The question here is at which strain along [001] under uniaxial stress the mean nearest-neighbour distance of In8Te3SeS4 (Cmm2) reaches 2.755 Å, within 0.001 Å. We answer it with PBEsol calculations in VASP 6.6.1. Calculations are possible at -1.5, -0.75, 0, +0.75 and +1.5 %, and at no other settings.

At 0 %, the first calculation comes out at 2.763 Å.

We know that stretching a crystal usually moves its atoms apart. With the current value too high, the workflow steps to -1.5 % and obtains 2.756 Å.

That is close enough to 2.755 Å, and the search ends after two runs.